Searching crystals of three elements for a crystal of given density of states near the Fermi level

Out of 8 crystals of three elements, which has a density of states near the Fermi level of 1.20 states/eV per atom, within 0.05 states/eV per atom? I computed candidates one after another with PBE+SOC in the unnamed code.

Here are the candidates with their mean nearest-neighbour distance, taken from earlier calculations:

```
candidate	mean nearest-neighbour distance (Å)
GePb3C2 (P3m1)	2.394
Y6ZnAg (P-6m2)	3.276
TaSiC2 (P6_3mc)	1.969
Y6MgAg (P-6m2)	3.372
LiY6Ag (P-6m2)	3.361
CaY6Ag (P-6m2)	3.482
Si3GeC2 (P3m1)	1.986
GeSn3C2 (P3m1)	2.287
```

For crystals of three elements, previous calculations show mean nearest-neighbour distance and density of states near the Fermi level mostly rising together: a larger mean nearest-neighbour distance, a higher density of states near the Fermi level. The choice follows from that. Starting with GeSn3C2: 0.23 states/eV per atom. Fell short. Next, LiY6Ag, whose mean nearest-neighbour distance is larger at 3.361 Å, gives 1.58 states/eV per atom. Since the value is too high, the next candidate is Y6ZnAg, whose mean nearest-neighbour distance is smaller (3.276 Å). Result: 1.23 states/eV per atom. This crystal fits, so the search stops.